**Matching a wanted ionisation energy across films with (0001) faces**

Among 10 films with (0001) faces, one with an ionisation energy of 7.955 eV within 0.100 eV is sought. HSE06@PBE calculations in GPAW 26.7.0, one candidate at a time. Before these calculations, all structures were relaxed with r2SCAN. Below are the band gaps of all candidates, as calculated earlier.

```
candidate      crystal structure                              film  band gap (eV)
Ga2O3(0001)                 R-3c                             9.0 Å           4.54
Si3As3N(0001)             P6_3/m                             9.6 Å           1.69
Si2Ge2H(0001)                  –  13 Å, H-capped, H at the surface           1.29
Si2Ge2F(0001)                  –  13 Å, H-capped, F at the surface           1.15
MgSiO3(0001)                 R-3                             9.1 Å           5.40
Si3N4(0001)               P6_3/m                             7.3 Å           3.36
SiGe(0001)                 P-6m2                  19.4 Å, H-capped           1.12
SiO2(0001)                P3_221                            10.9 Å           5.77
C(0001)                 P6_3/mmc                   8.3 Å, H-capped           3.23
LuOF(0001)                  R-3m                            18.6 Å           6.19
```

In earlier results for films with (0001) faces, band gaps and ionisation energies mostly rise together: a larger band gap usually means a higher ionisation energy. This guides the choice.

1. Candidate 1 is Si2Ge2F(0001), with an ionisation energy of 7.495 eV.
2. Since the target is undershot, the next candidate is Si3As3N(0001), whose band gap is larger at 1.69 eV, and it returns 5.583 eV.
3. Against the rule of thumb, the result for Si3As3N(0001) moved away from the target. Band gap alone does not decide it. Search continues. Since the result falls short, the next pick has a larger band gap: Ga2O3(0001) at 4.54 eV, yielding 7.979 eV.

Match found after three runs: this crystal meets 7.955 eV within tolerance.